Goal: find the biaxial strain in the (0001) plane at which Bi3TeSe2 (P-3m1) has a density of 8.121 g/cm³ (±0.020 g/cm³). All runs used PBE+D3(BJ) in GPAW. Runs are only available at -3, -1.5, 0, +1.5 and +3 %.

Starting at 0 %: 8.302 g/cm³. Since stretching a crystal usually lowers its density and the value so far is too high, +3 % is the next setting to try. It gives 8.107 g/cm³. That is close enough, so the search stops after two runs. For exactly 8.121 g/cm³, interpolation gives about +2.78 %.